From 14 crystals of space group P4/mmm that contain silicon, find one with a quasiparticle mass enhancement of 1.43, to within 0.02. Candidates are calculated singly with PBEsol+DMFT in w2dynamics 1.1.5 on the bands of Quantum ESPRESSO 7.5. The crystal structures were relaxed beforehand with another method, r2SCAN. The DMFT results are for the paramagnetic state at 600 K. Earlier calculations give the following values of maximum instantaneous d-shell moment for the candidates.

```json
[
  {"candidate": "NiIrSi4", "max. instantaneous moment of a d shell (μB)": 0.97},
  {"candidate": "NiPt3Si4Ge4", "max. instantaneous moment of a d shell (μB)": 0.98},
  {"candidate": "FeSi2", "max. instantaneous moment of a d shell (μB)": 1.57},
  {"candidate": "NiSiGe", "max. instantaneous moment of a d shell (μB)": 0.99},
  {"candidate": "Ru4SiGe", "max. instantaneous moment of a d shell (μB)": 1.53},
  {"candidate": "AlFe5Si4", "max. instantaneous moment of a d shell (μB)": 1.56},
  {"candidate": "ZnCo2Si", "max. instantaneous moment of a d shell (μB)": 1.31},
  {"candidate": "Pd4SiGe", "max. instantaneous moment of a d shell (μB)": 0.76},
  {"candidate": "CdCo2Si", "max. instantaneous moment of a d shell (μB)": 1.33},
  {"candidate": "Ni5SiAs", "max. instantaneous moment of a d shell (μB)": 1.00},
  {"candidate": "NiPdSi4", "max. instantaneous moment of a d shell (μB)": 0.98},
  {"candidate": "RuSi2", "max. instantaneous moment of a d shell (μB)": 1.39},
  {"candidate": "NiPtSi4", "max. instantaneous moment of a d shell (μB)": 0.98},
  {"candidate": "AlCo5Si4", "max. instantaneous moment of a d shell (μB)": 1.32}
]
```

Earlier results for crystals of space group P4/mmm that contain silicon show that those with a larger maximum instantaneous d-shell moment mostly have a larger quasiparticle mass enhancement. This guides the choice of the next candidate.

Starting with Ni5SiAs, the result is 1.33. The result lies below the target, so AlCo5Si4, whose maximum instantaneous d-shell moment is larger at 1.32 μB, is tried. It gives 1.49. That is too high, so a crystal with a smaller maximum instantaneous d-shell moment comes next: ZnCo2Si, with a maximum instantaneous d-shell moment of 1.31 μB. It gives 1.43. Since this result meets the target within the tolerance, this crystal is the answer.